Using r2SCAN in VASP, we look for a crystal with a formation energy of -1.612 eV/atom, within 0.090 eV/atom, among 12 crystals that contain hafnium. The candidates are calculated one by one. From earlier calculations we already know the mean nearest-neighbour distance of every candidate. Here they are:

| candidate | mean nearest-neighbour distance (Å) |
|---|---|
| Hf2Sn2SeS7 (Cm) | 2.553 |
| ZrHfGe2O8 (I-4) | 1.835 |
| HfSnTe2Se2 (C2) | 2.600 |
| HfTiTe4 (P-4m2) | 2.845 |
| HfMoO5 (I4mm) | 1.856 |
| Hf2NbMoN4 (P-6m2) | 2.209 |
| Zr3HfN4 (Cmmm) | 2.264 |
| HfVO4 (I4_1md) | 1.938 |
| Zr3HfS8 (P-43m) | 2.533 |
| Hf2TaNbN4 (P3m1) | 2.213 |
| HfCd4SnO8 (P2/m) | 2.133 |
| HfPtSi2 (Pmma) | 2.545 |

Earlier results for crystals that contain hafnium show that those with a larger mean nearest-neighbour distance mostly have a higher formation energy. We use this to guide the choice. Starting with HfVO4, we get a formation energy of -3.212 eV/atom. That is too low, so the next candidate should have a larger mean nearest-neighbour distance: Zr3HfS8, with 2.533 Å. It gives -1.582 eV/atom. This lies within the tolerance of the target, so we have found our crystal.